Calculations with PBEsol in GPAW 26.7.0 are performed on one candidate at a time to find which of 14 crystals of four elements has a density of 9.56 g/cm³, within 0.30 g/cm³. The following table gives the mean atomic mass of every candidate, which is known in advance.

| candidate | mean atomic mass (u) |
|---|---|
| In2Ni6BiSb (Pmm2) | 91.25 |
| Al4C2SO (Pm) | 22.50 |
| ZrW3Si2Ge2 (Pmm2) | 105.52 |
| ZrTi2TaSi4 (Pmm2) | 60.03 |
| Ti3NbSi2Ge2 (Pmmm) | 54.74 |
| HfVWC3 (P3m1) | 74.88 |
| TiVCrN3 (P3m1) | 32.14 |
| Li2TaSbO6 (R-3) | 41.26 |
| Ge6Te2Se3S (C2/m) | 80.00 |
| Ti4PdPt3Si4 (P-43m) | 82.96 |
| KNaBeF4 (P6_3) | 21.01 |
| MgZn2CdO4 (Cm) | 41.43 |
| MgScSe2I (I-4m2) | 70.82 |
| GaB2SbAs2 (I-4m2) | 60.49 |

Earlier results for crystals of four elements show that those with a higher mean atomic mass mostly have a higher density. This trend was used to guide the choice of candidates. The search is begun with Al4C2SO, giving 2.62 g/cm³. This result is too low, so a crystal with a higher mean atomic mass is taken next: Ti4PdPt3Si4, with a mean atomic mass of 82.96 u. It gives 8.31 g/cm³. Linear estimation based on the previous two results points to a mean atomic mass of about 96.24 u. Accordingly, In2Ni6BiSb, with 91.25 u, is calculated next, giving 9.75 g/cm³. This crystal is therefore the one that was sought, and the search was concluded after three runs.